An effective electron mass of 0.256 mₑ, within 0.050 mₑ, is to be found among 14 crystals of space group P3m1 that contain oxygen. Calculations with r2SCAN in VASP are carried out for one candidate at a time. The structures used here had previously been relaxed with PBEsol. Earlier calculations provide the minimum direct gap for every candidate. These values are collected in the following table.

<table>
<tr><th>candidate</th><th>minimum direct gap (eV)</th></tr>
<tr><td>ZrSiGe2O8</td><td>4.0</td></tr>
<tr><td>SiGe2SnO8</td><td>3.5</td></tr>
<tr><td>ScGa2InO6</td><td>2.6</td></tr>
<tr><td>ScBi3O6</td><td>2.0</td></tr>
<tr><td>HfSiGe2O8</td><td>4.0</td></tr>
<tr><td>LaLuO3</td><td>4.9</td></tr>
<tr><td>LaLu3O6</td><td>4.5</td></tr>
<tr><td>LaSc3O6</td><td>4.0</td></tr>
<tr><td>La3ScO6</td><td>3.9</td></tr>
<tr><td>AgSbSO</td><td>1.7</td></tr>
<tr><td>MgZn4O5</td><td>1.4</td></tr>
<tr><td>Y3ScO6</td><td>4.7</td></tr>
<tr><td>LaScO3</td><td>4.2</td></tr>
<tr><td>LaY3O6</td><td>4.8</td></tr>
</table>

In earlier results for crystals of space group P3m1 that contain oxygen, the effective electron mass mostly rises with the minimum direct gap, a larger minimum direct gap going with a larger effective electron mass. This trend guides the selection.

1. The search begins with Y3ScO6, and its effective electron mass is found to be 1.225 mₑ.
2. A crystal with a smaller minimum direct gap is needed because the last value is too high. The choice falls on AgSbSO (minimum direct gap 1.7 eV), which gives 0.928 mₑ.
3. The value is too high. The next candidate is therefore MgZn4O5, whose minimum direct gap is smaller, at 1.4 eV, and for which 0.257 mₑ is obtained.

Since this value lies within the tolerance, the crystal is identified as the one that was sought, three runs having been made in all.